**Locating the pressure that yields a desired minimum direct gap for Ga3AlAs4 (P-43m)**

The aim is a minimum direct gap of 1.50 eV (tolerance 0.02 eV) for Ga3AlAs4 (P-43m), to be reached by varying the pressure. Calculations use r2SCAN in the unnamed code. The accessible settings are restricted to 0, 2, 4 and 6 GPa.

The first run, at 0 GPa, gives 1.30 eV. The first run used a setting at one end of the available range and gave a value below the target, so only settings on one side remain. The next run, at 2 GPa, gives 1.49 eV. This value falls inside the tolerance, which concludes the search.